The mean nearest-neighbour distance of NaGeNO (Pca2_1) should come to 1.887 Å, within 0.001 Å. Calculations in MACE 0.3.16 with MACE-MPA-0+D3(BJ) show at which thickness of a film with (100) faces this happens. Runs are possible only at 5.6, 8.4, 11.2 and 14 Å.

Starting at 14 Å, the calculation returns 1.891 Å. The opening run takes an extreme setting. Its value comes out too high, so only the settings on one side stay in play. Next is 8.4 Å, which gives 1.881 Å. Since the results at 8.4 Å and 14 Å bracket the target, we try 11.2 Å in between and get 1.887 Å. The target of 1.887 Å is reached at 11.2 Å, where the value is 1.887 Å.

In order of execution, the runs are as follows.

\begin{tabular}{lr}
\hline
thickness (Å) & mean nearest-neighbour distance (Å) \\
\hline
14 & 1.891 \\
8.4 & 1.881 \\
11.2 & 1.887 \\
\hline
\end{tabular}